Search over share of Na replaced by K for a chosen mean nearest-neighbour distance of NaI (rock salt)

This entry records a search over share of Na replaced by K for NaI (rock salt). The target is a mean nearest-neighbour distance of 3.49 Å, within 0.01 Å, and each run is a PBEsol calculation in Quantum ESPRESSO 7.5. The available runs cover 0, 25, 50, 75 and 100 % and nothing in between.

My first calculation is at 50 %. It gives 3.37 Å. The result lies below the target. I do not yet know which way to go, so I try 25 %, which gives 3.29 Å. Since the last step took the value away from the target, I go to 100 % instead. It gives 3.49 Å. This result meets the target within the tolerance, and three runs were enough.